Calculations with PBEsol in Quantum ESPRESSO were used to find the strain along [1-100] under uniaxial stress at which Ti3Co3SiGe2 (P-6) has a density of 6.892 g/cm³, within 0.005 g/cm³. Calculations are available only at 0, +1.2, +2.4 and +3.6 %.

We started at 0 % and obtained 6.988 g/cm³. So far the result is too high. It is known that stretching a crystal usually lowers its density. The search therefore moves to +2.4 %. There the value is 6.924 g/cm³.

Drawing a straight line through the last two results gives about +3.6 % for the target. The closest setting available, +3.6 %, gave 6.889 g/cm³. This meets the tolerance. In total, the search required three runs.